Goal: find the strain along [001] under uniaxial stress that gives TiV4Mo (F-43m) a transverse strain of -0.67 %, to within 0.07 %. Method: PBEsol in VASP 6.6.1. Runs are possible only at -1.6, -0.8, +0.8 and +1.6 %.

We start at -1.6 %. The result is 0.68 %. The current result is too high. We know that a crystal that is stretched in one direction usually shrinks across it. So we move to -0.8 %. The result there is 0.34 %.

The last two runs define a straight line. It meets the target at roughly +1.58 %. At +1.6 %, the nearest setting, we get -0.63 %. The tolerance is met, and no further run is needed.